To find the strain along [11-20] under uniaxial stress that brings the transverse strain of SiO2 (P6_422) to 0.326 % (tolerance 0.030 %), we ran a series of r2SCAN calculations in VASP. Only the settings -1, -0.5, +0.5 and +1 % are accessible in the present set of runs.

A first calculation at -0.5 % results in 0.162 %. At this stage the result was too low. It is known that a crystal that is stretched in one direction usually shrinks across it, so -1 % was chosen next, giving 0.323 %. This lies within the tolerance, and the search for 0.326 % ended after two runs.